## Which of the crystals of space group Cm meets a set effective hole mass

Target: an effective hole mass of 3.684 mₑ, within 0.060 mₑ, from a pool of 10 crystals of space group Cm. Each run covers one candidate, using PBEsol in VASP.

Below, each candidate is listed with its band gap from earlier calculations.

```json
[
  {"candidate": "Na4SiGeO6", "band gap (eV)": 3.34},
  {"candidate": "Y2AlGa2N5", "band gap (eV)": 1.79},
  {"candidate": "YAl2InN4", "band gap (eV)": 1.47},
  {"candidate": "Al2GaIn2SbAs4", "band gap (eV)": 0.36},
  {"candidate": "Al3GaInSb5", "band gap (eV)": 0.64},
  {"candidate": "Al2In3As4P", "band gap (eV)": 0.55},
  {"candidate": "MgZn2Cd3O6", "band gap (eV)": 0.44},
  {"candidate": "Mg2Cd6TeSe4S3", "band gap (eV)": 0.98},
  {"candidate": "Mg5TeSeS3", "band gap (eV)": 1.84},
  {"candidate": "Cd2Bi2S4IBr", "band gap (eV)": 1.67}
]
```

Among crystals of space group Cm, a larger band gap has mostly gone with a larger effective hole mass in earlier results, and the search uses this as a guide.

A first run on Cd2Bi2S4IBr yields 1.101 mₑ. Too low. Moving to a larger band gap, we try Na4SiGeO6 (3.34 eV) and get 3.683 mₑ. With this result, the crystal that was looked for is found after two runs.